Screening films that contain tantalum by ionisation energy

We ask which of 12 films that contain tantalum has an ionisation energy of 8.812 eV, within 0.100 eV. We compute the ionisation energy for one candidate at a time with HSE06@PBE in GPAW. The geometries come from an earlier relaxation with PBE. For each candidate, the band gap is known from previous calculations. These values are shown below.

```
candidate         crystal structure    film  band gap (eV)
Li2TaNbO6(11-20)                R-3   7.8 Å            4.6
YTaO4(100)                     P2_1  10.3 Å            4.9
Na2TaNbO6(11-20)                R-3  11.1 Å            4.6
Ba2LaTaO6(010)                 C2/m   9.2 Å            3.6
TaGaO4(010)                  Pmc2_1  15.0 Å            4.7
Li2TaSbO6(11-20)                R-3  10.4 Å            4.0
LuTaO4(001)                    P2/c  10.5 Å            5.4
Ta2O5(100)                     Cmmm   9.7 Å            4.1
MgTa2O6(001)               P4_2/mnm  13.9 Å            4.7
TaAlO4(110)                  I4_1md   9.2 Å            5.0
Ba2YTaO6(110)                 Fm-3m   6.0 Å            3.6
TaSi2BiO8(100)                I-4m2   6.9 Å            4.2
```

The choice of candidates follows a trend in earlier results for films that contain tantalum. There, a larger band gap mostly comes with a higher ionisation energy.

Ba2YTaO6(110) is calculated first. The result is 6.129 eV. This falls short of the target. The next candidate has a larger band gap. We choose TaAlO4(110), with 5.0 eV, which yields 9.201 eV. The value lies above the target, so we move to a smaller band gap. TaGaO4(010) has 4.7 eV and gives 8.837 eV. With this result inside the tolerance, the search identifies this crystal and stops.